**Search over biaxial strain in the (001) plane for a target strain normal to the plane of Si4Ge5Pb (I-4m2)**

The aim is a strain normal to the plane of −1.10 % for Si4Ge5Pb (I-4m2), within 0.10 %, and the biaxial strain in the (001) plane needed for it is determined by calculation (r2SCAN, the unnamed code). Only the settings -2, -1, +1 and +2 % are available for the runs.

A first run was made at +2 %, giving −1.49 %. Because a crystal that is stretched in a plane usually gets thinner across it, a value that is too low indicates on which side the next setting should lie. The run is therefore made with +1 %. It gives −0.75 %. Neither +1 % nor +2 % gives a result within the tolerance, although the target of −1.10 % lies between their results and no setting exists between them. The setting +1 % comes closest, with −0.75 %. A linear estimate puts the target at about +1.5 %.